**Candidates from crystals of space group I-4m2 with a required shear modulus**

We look for a crystal among 15 crystals of space group I-4m2 whose shear modulus is 67.0 GPa, to within 3.0 GPa. Each candidate is calculated in turn with PBE, using VASP 6.6.1.

For each candidate, the mean nearest-neighbour distance is already known from previous calculations. The values are:

```
candidate	mean nearest-neighbour distance (Å)
MgCd4TeS4	2.578
HfGeO4	1.950
NbAl2Ni	2.690
CdHg4Te5	2.878
Si2Ge3Sn	2.481
ZrNiRuSi2	2.457
Mg5Te2SeS2	2.599
AlIn2N3	2.056
Zn2HgTe2Se	2.640
B3PN2	1.679
Ca2CrWO8	1.841
YNbSi2O8	1.732
LaTaSi2O8	1.755
LaNbSi2O8	1.756
Mg5Se3S2	2.524
```

In earlier results for crystals of space group I-4m2, crystals with a larger mean nearest-neighbour distance were mostly found to have a lower shear modulus. This is taken into account when selecting the next candidate. Starting with B3PN2, we obtain a shear modulus of 249.0 GPa. The result lies above the target. We therefore move to a larger mean nearest-neighbour distance and calculate CdHg4Te5 (2.878 Å), which yields 12.9 GPa. A straight line through the last two results places the target at a mean nearest-neighbour distance of about 2.603 Å. The closest remaining candidate is Mg5Te2SeS2 (2.599 Å), which gives 15.2 GPa. Since the value is too low, the next candidate is AlIn2N3, with a smaller mean nearest-neighbour distance of 2.056 Å. Its result is 67.7 GPa. It matches the target of 67.0 GPa within the tolerance, and the search stops after four runs.